Among 11 crystals that contain aluminium, one with a minimum optical phonon frequency of 283.47 cm⁻¹ (tolerance 9.00 cm⁻¹) is sought. Each candidate is calculated separately, PBEsol+D3(BJ) in GPAW.

The table lists the volume per atom of each candidate, taken from earlier calculations.

| candidate | volume per atom (Å³) |
|---|---|
| LiAlO2 (R-3m) | 7.96 |
| Al2InBP4 (P3m1) | 18.91 |
| LiAl3 (Cu3Au type) | 15.45 |
| Al2Cu (antifluorite) | 15.21 |
| Al2GaAs3 (I-4m2) | 22.37 |
| AlTlAsP (R3m) | 24.10 |
| AlInAsP (R3m) | 23.38 |
| Al2GaP3 (P3m1) | 20.08 |
| AlInSbP (Pmm2) | 26.08 |
| Al2Se2BrCl (Pmm2) | 21.29 |
| Al3AsP2 (P3m1) | 20.80 |

For crystals that contain aluminium, earlier results link volume per atom and minimum optical phonon frequency: where the volume per atom is larger, the minimum optical phonon frequency is mostly lower. This sets the order of the search. LiAl3 is calculated first and gives 228.58 cm⁻¹. Too low. Al2Cu, whose volume per atom is 15.21 Å³, is smaller in volume per atom and gives 281.48 cm⁻¹. This crystal meets the target within the tolerance. The search stops here.